I wanted to find the biaxial strain in the (001) plane at which the mean nearest-neighbour distance of Si (diamond) reaches 2.342 Å, within 0.001 Å, using EDIP calculations in LAMMPS 22 Jul 2025. The available settings are limited to -1, -0.5, 0, +0.5 and +1 %, and I have no runs at any other value.

Starting point: +1 %, result 2.361 Å. The last value was too high. Because stretching a crystal usually moves its atoms apart, I chose +0.5 % for the next run, and it gave 2.356 Å.

A straight line through the last two runs reaches the target at about -0.90 %. The nearest available setting is -1 %, which gave 2.342 Å. The result lies within the tolerance of the target, so no further runs are needed.

For reference, I collect every run from this section below, in the order they were carried out.

| strain (%) | mean nearest-neighbour distance (Å) |
|---|---|
| 1 | 2.361 |
| 0.5 | 2.356 |
| -1 | 2.342 |